Aim: among 10 crystals of space group I-42m, find one with an effective hole mass of 0.32 mₑ, within 0.05 mₑ. Candidates are calculated one by one with r2SCAN in VASP.

From earlier calculations, the candidates have the following values of minimum direct gap.

```
candidate	minimum direct gap (eV)
Hf3TiO8	3.98
CdCu2SnS4	0.31
MgCu2GeSe4	0.45
Cu2AgPSe4	0.54
Mg2AlCuTe4	1.95
ZrHf2SnO8	4.51
KTl2AsO4	1.30
MgZn2CdS4	2.62
CaZr2PbO6	3.82
MgGa2Se4	1.68
```

In earlier results for crystals of space group I-42m, the effective hole mass was mostly larger where the minimum direct gap was larger. This rule, limited to crystals of space group I-42m, informs the selection.

For CaZr2PbO6, the first candidate, the effective hole mass is 1.32 mₑ. That is too high, so next comes a crystal with a smaller minimum direct gap: KTl2AsO4, at 1.30 eV. It gives 0.46 mₑ. A straight line through the two latest results meets the target at a minimum direct gap of about 0.89 eV. Cu2AgPSe4 (0.54 eV) is the nearest still untried, and it gives 0.21 mₑ. The search has come to an end with no match for 0.32 mₑ. Judging by the results and the rule behind the search, the minimum direct gap ought to be between 0.54 eV and 1.30 eV. None of the untried candidates sits in that band. Of those tried, Cu2AgPSe4 was nearest, with 0.21 mₑ.